## Finding the right biaxial strain in the plane normal to [001] for a chosen pressure in GaN (P-6m2)

The goal is a pressure of 11.6 GPa for GaN (P-6m2), give or take 0.7 GPa. The question is what biaxial strain in the plane normal to [001] gets there. We use PBEsol calculations in the unnamed plane-wave code to find out. Runs were possible at a fixed set of settings only. These were -3.18, -2.38, -2.08 and +0.47 %.

The search begins at −2.38 %, with a result of 8.5 GPa. It is known that stretching a crystal lowers the pressure in it. With the value too low, the search turns to −3.18 %. The result there is 11.7 GPa. That meets the target of 11.6 GPa, so the search is over.